The pressure at which the lattice parameter c of MgZnW2O8 (P2) reaches 5.065 Å, within 0.006 Å, is determined from calculations with MACE-MPA-0 in MACE. Runs are possible at 0, 4, 8 and 12 GPa only, and no other settings were considered.

A first run at 8 GPa gives 4.987 Å. It is known that pressure usually shortens the lattice parameters. With the value so far too low, 0 GPa was therefore calculated next, giving 5.065 Å. The target value, 5.065 Å, is thus reached within the tolerance, and the search was stopped.